Here is how I searched the 15 crystals of three elements for one with a volume per atom of 23.83 Å³, to within 0.50 Å³. Each volume per atom was calculated separately with PET-OMat-S in UPET. The mean atomic mass was known beforehand for all candidates, and I have listed it in the table below.

| candidate | structure | mean atomic mass (u) |
|---|---|---|
| TiNi2Cu | Heusler | 57.2 |
| LaIn2N3 | P-3m1 | 68.4 |
| TiNbAl6 | P4/mmm | 37.8 |
| K3FeF6 | Fm-3m | 28.7 |
| MnIrSi | Pnma | 91.7 |
| In4AuPd | P4/mmm | 127.1 |
| CoNi2Sn6 | I4/mmm | 98.7 |
| Zn5PbS6 | P3m1 | 60.5 |
| AgSnN | P6_3mc | 80.2 |
| NaAuPb | Fmmm | 142.4 |
| Bi2SbTe3 | P-3m1 | 153.8 |
| ZnBC | P-6m2 | 29.4 |
| TiSi2O6 | C222 | 22.2 |
| Ta2Nb4C3 | C2/m | 85.5 |
| NaLuO2 | R-3m | 57.5 |

Since earlier results for crystals of three elements show that a higher mean atomic mass mostly comes with a larger volume per atom, I let this guide the choice. The search began with Ta2Nb4C3, at 14.19 Å³. That is too low, so next I took a crystal with a higher mean atomic mass: Bi2SbTe3, whose mean atomic mass is 153.8 u. It gave 31.98 Å³. A linear estimate from the last two results gives a mean atomic mass of roughly 122.5 u, so I took In4AuPd, the nearest of those left at 127.1 u, and got 23.59 Å³. That matches 23.83 Å³, so this crystal is the one the search was after.